**Searching crystals of two elements for a chosen elastic constant C12**

We search among 10 crystals of two elements for one with an elastic constant C12 of 143 GPa within 5 GPa, computing one candidate after the other with CHGNet 0.3.0 in the chgnet package. The table below lists the volume per atom for each candidate, taken from earlier calculations.

| candidate | structure | volume per atom (Å³) |
|---|---|---|
| NbPb2 | P6_222 | 23.98 |
| AuPt | P4/mmm | 16.93 |
| LiPb | CsCl type | 22.55 |
| YP | rock salt | 22.87 |
| GaFe3 | Cu3Au type | 11.99 |
| FeNi3 | Cu3Au type | 10.92 |
| ZnCu | CsCl type | 12.95 |
| Ru3Mo | Cu3Au type | 14.39 |
| ScGa | CsCl type | 18.77 |
| SiO2 | P4_2/mnm | 8.04 |

Earlier results for crystals of two elements show that those with a larger volume per atom mostly have a lower elastic constant C12. We use this to guide the choice.

The first candidate is ZnCu, and its elastic constant C12 comes out as 94 GPa. The result falls short of the target. Next comes FeNi3, whose volume per atom is smaller at 10.92 Å³, and it yields 104 GPa. Too low, so we turn to a smaller volume per atom and pick SiO2 (8.04 Å³). The result is 145 GPa. This meets the target 143 GPa, so this crystal is the one we look for. The search ends after three runs.